The aim here is to find the biaxial strain in the (110) plane at which CaF2 (fluorite) has an in-plane stress of -2.31 GPa, within 0.50 GPa, using r2SCAN calculations in the unnamed plane-wave code. Runs are possible at -3, -1.5, +1.5 and +3 % and at no other setting.

Starting at -3 % gives a value of -5.28 GPa.
At this point the result is too low. It is known that more stretching needs more tensile stress, so the search moves to -1.5 %, obtaining -2.47 GPa.
The result is close enough to -2.31 GPa, and the search stops here after two runs.